**A survey of films with (10-10) faces in pursuit of a target electron affinity**

Here, 10 films with (10-10) faces are candidates for an electron affinity of 4.5 eV, with a tolerance of 0.1 eV. Their electron affinities are calculated singly with HSE06@PBE, run in GPAW 26.7.0, until one fits. Relaxation of the crystal structures preceded these calculations and was carried out with LDA. The table below lists the candidates together with their band gap, as obtained in earlier calculations.

| candidate | crystal structure | film | band gap (eV) |
|---|---|---|---|
| ZnS(10-10) | P6_3mc | 7.5 Å | 2.193 |
| MgCd3O4(10-10) | – | 12 Å, Mg at the surface | 1.575 |
| Ga3As2N(10-10) | – | 10 Å, N at the surface | 0.606 |
| SiGe3(10-10) | P6_3mc | 3.4 Å, H-capped | 2.514 |
| CdO(10-10) | – | 12 Å, Cd at the surface | 1.049 |
| MgSn2Br6(10-10) | P-31m | 18.2 Å | 2.642 |
| B6AsP2N3(10-10) | P31m | 13.0 Å | 0.679 |
| Al4SbAs3(10-10) | – | 14 Å, Sb at the surface | 1.262 |
| AlInS3(10-10) | P6_3/mmc | 13.5 Å | 1.830 |
| SiC(10-10) | wurtzite | 13.3 Å, H-capped | 3.553 |

In films with (10-10) faces, as earlier calculations show, a larger band gap mostly coincides with a smaller electron affinity. The search takes this tendency as its guide.

Beginning with SiC(10-10), the electron affinity is found to be 2.0 eV. The result falls short of the target, and the search turns to a smaller band gap. The choice is Al4SbAs3(10-10), at 1.262 eV, which yields 3.5 eV. The last result lies below the target, which points to a crystal with a smaller band gap. Ga3As2N(10-10), at 0.606 eV, produces 4.5 eV. This crystal fulfils the requirement, and no further candidates need to be examined.